NbWSe2S2 (single layer), density of states near the Fermi level. Want 0.497 states/eV per atom, within 0.004 states/eV per atom. Will scan biaxial strain in its plane. PBE calculations in VASP. The available settings are -1.6, -0.8, 0, +0.8 and +1.6 %. Nothing in between can be run.

First calculation at 0 % gives 0.516 states/eV per atom. Value too high so far. Direction unknown, so tried +1.6 %. Got 0.486 states/eV per atom.

A line through the last two points hits the target near +1.01 %. Closest option is +0.8 %. Got 0.500 states/eV per atom. This meets the target of 0.497 states/eV per atom. Done after three runs.